### Screening of crystals of space group C2/m for mean nearest-neighbour distance

Calculations with PET-MAD-S 1.6 in UPET are used to search 11 crystals of space group C2/m for a mean nearest-neighbour distance of 2.935 Å, within 0.040 Å. One candidate is calculated at a time.

The mean atomic mass of each candidate is already known and is listed below.

| candidate | mean atomic mass (u) |
|---|---|
| Al6CuRu2 | 48 |
| Hf4CdPd | 155 |
| CdCu2SnO4 | 53 |
| Nb3CN2 | 53 |
| La5AsN4 | 83 |
| TaMoN2 | 76 |
| Zr2HfTiN4 | 58 |
| Cd2P2O7 | 36 |
| Zn2As2O7 | 36 |
| GaIn2Sb2P | 96 |
| Y5InN6 | 54 |

Earlier results for crystals of space group C2/m show that those with a higher mean atomic mass mostly have a larger mean nearest-neighbour distance. This guides the choice of the next candidate.

The search begins with Y5InN6. Its mean nearest-neighbour distance is calculated as 2.423 Å. The result lies below the target, so La5AsN4 is taken next because of its higher mean atomic mass of 83 u. It gives 2.595 Å. To raise the result, the next crystal has a higher mean atomic mass: GaIn2Sb2P, at 96 u. Its calculation gives 2.628 Å. Since the result falls short of the target, the next candidate should have a higher mean atomic mass. This is Hf4CdPd (155 u), which gives 2.934 Å. This is the crystal in question, and no further candidates are examined.